Matching a wanted ionisation energy within a set of films that contain titanium

We search among 11 films that contain titanium for one with an ionisation energy of 8.01 eV. A difference of 0.20 eV is allowed. Each candidate is calculated in turn with r2SCAN in VASP. We did not relax the structures again. They had been relaxed with PBEsol before. The band gap of every candidate is known from earlier calculations. Here they are.

| candidate | crystal structure | film | band gap (eV) |
|---|---|---|---|
| TiAlN2(11-20) | P3m1 | 6.3 Å | 0.7 |
| TiInF4(110) | P-43m | 7.2 Å | 0.8 |
| TiSnO4(010) | Cmmm | 13.3 Å | 2.3 |
| TiO2(100) | rutile | 9.2 Å | 2.8 |
| TiTl2F6(11-20) | P-3m1 | 11.8 Å | 3.9 |
| Ti3Ta2O10(001) | – | 7 Å, Ta at the surface | 0.3 |
| KLaTiO4(100) | P4/nmm | 5.7 Å | 2.7 |
| MgHfTiO5(001) | C2/m | 10.1 Å | 2.2 |
| Cs2TiPCl(11-20) | P-6m2 | 6.4 Å | 0.5 |
| TiSiO4(001) | P2_1 | 4.8 Å | 1.2 |
| TiGe2O6(001) | C2 | 17.3 Å | 4.5 |

Earlier results hold a useful hint for films that contain titanium. Those with a larger band gap tend to have a higher ionisation energy. So the band gap guides the search.

First we calculate TiInF4(110). Its ionisation energy is 3.69 eV. The value is below the target. Next comes TiTl2F6(11-20), whose band gap is larger at 3.9 eV. The result is 7.98 eV. The result is close enough to 8.01 eV, and the search stops here.